A crystal with a chosen maximum zone-centre phonon frequency without LO shift among crystals that contain hafnium

This entry searches 13 crystals that contain hafnium for a maximum zone-centre phonon frequency without LO shift of 332.2 cm⁻¹ within 30.0 cm⁻¹, calculating one candidate at a time by PBE in Quantum ESPRESSO.

I list the volume per atom of each candidate as found in earlier calculations.

| candidate | volume per atom (Å³) |
|---|---|
| Zr2HfTiO8 (I-42m) | 11.26 |
| Sr2ZrHfO6 (I4/m) | 14.08 |
| Hf2Au (I4/mmm) | 20.64 |
| ZrHfN2 (P-6m2) | 11.93 |
| HfNiF6 (Fm-3m) | 16.34 |
| HfGe (zinc blende) | 28.51 |
| HfTiO4 (P-4m2) | 10.70 |
| Li2HfF6 (P-31m) | 11.47 |
| HfMoPbO6 (F-43m) | 14.32 |
| HfN (rock salt) | 11.71 |
| BaHfAl2O6 (P4/mmm) | 10.66 |
| HfSi2SnO8 (I-4m2) | 11.06 |
| Ca2ZrHfO6 (P4/mmm) | 14.03 |

In earlier results for crystals that contain hafnium, crystals with a larger volume per atom mostly had a lower maximum zone-centre phonon frequency without LO shift. I rely on this when picking the next candidate. The first candidate is Zr2HfTiO8, and its maximum zone-centre phonon frequency without LO shift comes out as 725.0 cm⁻¹. To bring the value down I take Hf2Au, whose volume per atom of 20.64 Å³ is larger. It yields 161.6 cm⁻¹. The linear estimate through the last two points is a volume per atom of 17.80 Å³. The nearest candidate still open is HfNiF6, with 16.34 Å³. The result is 648.5 cm⁻¹. The search ends without a match. From the results so far and the rule that guided the search, the wanted crystal should have a volume per atom between 16.34 Å³ and 20.64 Å³, but none of the untried candidates falls in that range. The closest result was that of Hf2Au, at 161.6 cm⁻¹.